### Biaxial strain in the (100) plane and the volume per atom of Cs5Sr2As3 (I4/mmm): locating a target value

Exercise: at which biaxial strain in the (100) plane does the volume per atom of Cs5Sr2As3 (I4/mmm) reach 43.94 Å³, within 0.07 Å³? We answer this with calculations using PBE in VASP. The runs can be done at -0.75, 0, +0.75 and +1.5 %. No other settings are possible.

At 0 %, the first calculation gives 43.38 Å³.

We have a value that is too low. It is known that stretching a crystal usually gives it more volume. This points to +0.75 % as the next setting. That run gives 43.76 Å³.

Right direction, not far enough. Next is +1.5 %, which gives 44.13 Å³.

The answer is that no available setting works. The target 43.94 Å³ lies between the results of the neighbours +0.75 % and +1.5 %, and both are outside the tolerance. The closest is +0.75 %, giving 43.76 Å³. A straight line through the two results reaches the target near +1.11 %.